### Finding a wanted band gap among crystals of space group F-43m

Which of 14 crystals of space group F-43m has a band gap of 1.35 eV, within 0.20 eV? You calculate the band gap for one candidate at a time with HSE06@PBE in GPAW 26.7.0. A separate PBEsol relaxation fixed the crystal structures before this step. The mean atomic mass is known for all candidates and appears in the following table.

| candidate | mean atomic mass (u) |
|---|---|
| RbTlPtI6 | 138 |
| Mg4SiSnO8 | 27 |
| MgIn4HgS8 | 67 |
| Zn8SeS6O | 51 |
| ZnSO4 | 27 |
| KNaGeF6 | 28 |
| MgZnIn4O8 | 48 |
| RbKPtCl6 | 59 |
| Cd4SiSnO8 | 52 |
| SrZrHfPbO6 | 66 |
| Si5PbN8 | 33 |
| CsRbNaYCl6 | 54 |
| BaSrMgTeO6 | 47 |
| BaNaHfNbO6 | 53 |

Among crystals of space group F-43m, those with a higher mean atomic mass mostly have a smaller band gap in earlier results, and this guides our choice.

The first candidate is BaNaHfNbO6, and its band gap comes out as 4.36 eV.

The value is too high. Next is MgIn4HgS8, whose mean atomic mass of 67 u is higher, and the result is 1.93 eV.

To bring the value down, you take RbTlPtI6, with a higher mean atomic mass (138 u), and obtain 0.83 eV.

After three runs, the search stops. The results and the search rule put the mean atomic mass of the wanted crystal between 67 u and 138 u. No untried candidate falls in this window, so the search returns no crystal. Of all results, RbTlPtI6 comes closest, with 0.83 eV.